Using PBE in the unnamed code, we calculate the volume per atom of 11 crystals of space group Pmmm one by one until a value of 20.24 Å³, within 0.60 Å³, turns up. Here are the candidates with their known mean atomic masses:

| candidate | mean atomic mass (u) |
|---|---|
| HfC4 | 45 |
| Lu3Pb3As2 | 162 |
| ZnCd5O6 | 60 |
| CuSnO | 66 |
| AlNi3 | 51 |
| P | 31 |
| Zr2F3 | 48 |
| Si3Se2 | 48 |
| In3SbAs2 | 103 |
| NaB4 | 13 |
| Br | 80 |

Earlier results for crystals of space group Pmmm point to a trend. A higher mean atomic mass mostly comes with a larger volume per atom, so we pick candidates accordingly.

For AlNi3, the first crystal calculated, the volume per atom is 11.42 Å³.

Because the result is too low, In3SbAs2 is calculated next. Its mean atomic mass of 103 u is higher, and it yields 26.25 Å³.

A linear estimate based on the last two results gives a mean atomic mass of about 82 u. The closest remaining candidate, Br with 80 u, gives 43.95 Å³.

Contrary to the rule of thumb, Br takes us further from the target. The mean atomic mass is clearly not the only factor, and we continue. The next candidate, ZnCd5O6, has a lower mean atomic mass, namely 60 u, since the last result was too high. Its value is 13.01 Å³.

The linear estimate from the last two results points to a mean atomic mass near 65 u. The nearest remaining crystal is CuSnO (66 u), which gives 20.09 Å³.

The value is within the tolerance, so the search ends with this crystal after five runs.